Using UPET 0.3.1 with PET-MAD-S 1.6, we calculate the Debye temperature of 12 crystals of space group C2 that contain nitrogen one at a time until one comes within 20.0 K of 772.6 K. Earlier calculations give the volume per atom of each candidate, as listed below.

```
candidate,volume per atom (Å³)
Al5Sb2AsN2,18.452
Hf3Ge3N8,12.404
Nb2VCN2,10.399
Sc2B3N5,8.768
Ga3In2As3N2,19.330
ScAlGa2In4N8,13.622
Ga4N3F3,10.742
Nb2WCN2,10.790
TaNb2CN2,11.084
AlIn4As3N2,20.988
Ti2VCN2,9.440
Sc3Ga2InN6,10.899
```

Looking at earlier results for crystals of space group C2 that contain nitrogen, a larger volume per atom usually comes with a lower Debye temperature. The search makes use of this.

Our first calculation, for Ti2VCN2, yields 836.0 K.

Too high, so a larger volume per atom is called for. The next choice is Nb2WCN2, at 10.790 Å³, and it yields 644.4 K.

A linear estimate through the two most recent results gives a volume per atom of about 9.887 Å³. Of the candidates still available, Nb2VCN2 lies nearest at 10.399 Å³, and its result is 780.9 K.

So this crystal is the one sought, found in three runs.